Among 9 gallium-doped crystals, which one has a substitution energy of −0.419 eV, within 0.040 eV? I find out with PET-MAD-S 1.6 calculations in UPET 0.3.1, one crystal at a time. Earlier calculations give the change in volume per atom for each candidate, as listed here.

| candidate | crystal structure | defect | change in volume (%) |
|---|---|---|---|
| VAlC2 | R3m | Ga-doped, cell of 28 atoms | 0.32 |
| Ti2Al9W | P4/mmm | Ga-doped, cell of 24 atoms | −0.07 |
| Si3PbC4 | P3m1 | Ga-doped, cell of 32 atoms | −3.24 |
| In7Sb3As4 | C2 | Ga-doped, cell of 28 atoms | −1.48 |
| PtSb2 | Pa-3 | Ga-doped, cell of 48 atoms | −0.65 |
| ZnCu2GeSe4 | I-42m | Ga-doped, cell of 32 atoms | 0.53 |
| AuPtSn4 | R-3m | Ga-doped, cell of 24 atoms | −1.48 |
| PtSi | Pnma | Ga-doped, cell of 32 atoms | 0.23 |
| SiSn2Pb | P2_1/m | Ga-doped, cell of 32 atoms | −2.20 |

For gallium-doped crystals, a larger change in volume per atom has mostly gone with a higher substitution energy in earlier results, and this guides my choice.

1. For Ga-doped In7Sb3As4, the first candidate, I get a substitution energy of 0.043 eV.
2. Too high. The next candidate should have a smaller change in volume per atom, so I pick Ga-doped SiSn2Pb (−2.20 %), which gives −0.417 eV.

This is the crystal I was looking for, so the search ends after two runs.